Which biaxial strain in the (010) plane gives Hf3SiO8 (C2/m) a density of 8.477 g/cm³, within 0.020 g/cm³? Calculations with PBE in VASP settle this. Only -1, 0, +1 and +2 % are available as settings for the runs.

The first run, at 0 %, gives 8.371 g/cm³. The current value is too low. Physics tells us that stretching a crystal usually lowers its density. On that basis we pick -1 % next and get 8.488 g/cm³. This meets the target of 8.477 g/cm³ within the tolerance, which ends the search after two runs.